Which of 9 crystals of space group Ccce has a mean nearest-neighbour distance of 2.68 Å, within 0.01 Å? This was determined by calculating the mean nearest-neighbour distance of one candidate at a time in the unnamed code with PBE. Already known for each candidate is the mean atomic mass, as listed here:

| candidate | mean atomic mass (u) |
|---|---|
| NiSn4 | 106.7 |
| CuSn4 | 107.7 |
| Ga4Ag | 77.4 |
| ZnGa4 | 68.9 |
| Ga4Au | 95.2 |
| PdSn4 | 116.3 |
| AuSb4 | 136.8 |
| IrSn4 | 133.4 |
| AuSn4 | 134.4 |

Previous results on crystals of space group Ccce were used as a guide. For these, a higher mean atomic mass has mostly been accompanied by a larger mean nearest-neighbour distance.

A first calculation for AuSb4 yields 2.84 Å. Too high a value is obtained, so the search moves to a lower mean atomic mass. Ga4Au, at 95.2 u, gives 2.67 Å. With the target of 2.68 Å matched within tolerance, the search ends at this crystal after two runs.